## Target minimum direct gap within a set of films with (100) faces

This report tracks a search among 16 films with (100) faces for a minimum direct gap of 2.765 eV within 0.080 eV, using PBEsol in the unnamed plane-wave code, one candidate per run.

Known mean nearest-neighbour distance of the candidates, from earlier calculations:

```
candidate         crystal structure                    film  mean nearest-neighbour distance (Å)
Zn5Te2S3(100)                    C2                  13.4 Å                                 2.34
AlIn4As3P2(100)               I-4m2                   6.3 Å                                 2.53
MgCdHg3S5(100)                 Imm2                   8.3 Å                                 2.46
SrCaTi2O6(100)                I-42m                   8.1 Å                                 1.98
SrTiO3(100)                  I4/mcm                   8.2 Å                                 1.99
PbClF(100)                   P4/nmm                   8.1 Å                                 2.52
SrBiIO2(100)                   Cmcm                  11.7 Å                                 2.44
Zr5Ti5S2O18(100)                  –  10 Å, S at the surface                                 1.96
Rb2SiI5Br(100)                 I4mm                  15.8 Å                                 2.83
PbSbS2Br(100)                  C2/m                  20.5 Å                                 2.67
ZnCd2Te3(100)                  Imm2                   8.9 Å                                 2.66
AlGa2In3P6(100)                  C2                  18.0 Å                                 2.40
WO3(100)                     P4/ncc                   5.2 Å                                 1.76
KLaTiO4(100)                 P4/nmm                   9.5 Å                                 2.10
Ba2Cu2O3(100)                  C2/m                  19.4 Å                                 1.97
Mg2ZnCdSe4(100)               I-42m                   5.9 Å                                 2.43
```

Earlier results for films with (100) faces show that those with a larger mean nearest-neighbour distance mostly have a smaller minimum direct gap. This guides the choice.

We start with SrCaTi2O6(100). Its minimum direct gap comes out as 2.494 eV. This is too low, so next is a crystal with a smaller mean nearest-neighbour distance: Zr5Ti5S2O18(100), with 1.96 Å. It gives 2.353 eV. Zr5Ti5S2O18(100) breaks the rule of thumb, moving the result away from the target. So mean nearest-neighbour distance is not all that counts, and the search goes on. Since the value is too low, we pick WO3(100), whose mean nearest-neighbour distance is smaller at 1.76 Å. The result is 2.779 eV. This is the crystal that was looked for, and the search ends.